Looking among 9 crystals of two elements for a bulk modulus of 33.7 GPa within 2.0 GPa. Bulk modulus is calculated for one candidate at a time, with PBE+D3(BJ) in GPAW.

The table gives the volume per atom of each candidate, taken from earlier calculations.

\begin{tabular}{lrr}
\hline
candidate & structure & volume per atom (Å³) \\
\hline
RuSe2 & CdI2 type & 18.8 \\
GaS & NiAs type & 17.8 \\
ZnSe2 & Pa-3 & 20.4 \\
BaCl2 & CdI2 type & 34.9 \\
CdS & rock salt & 19.8 \\
CdSe & P4/nmm & 24.1 \\
ZrSe2 & P6\_3/mmc & 24.3 \\
CdSe & P3\_221 & 24.2 \\
WS2 & CdI2 type & 17.2 \\
\hline
\end{tabular}

In earlier results for crystals of two elements, the bulk modulus is mostly lower when the volume per atom is larger. This is used to pick candidates.

The first candidate, WS2, gives 57.1 GPa.

To bring the result down, CdSe (P4/nmm) was tried, having a larger volume per atom of 24.1 Å³. It gives 33.3 GPa.

It is within tolerance, so this is the crystal sought.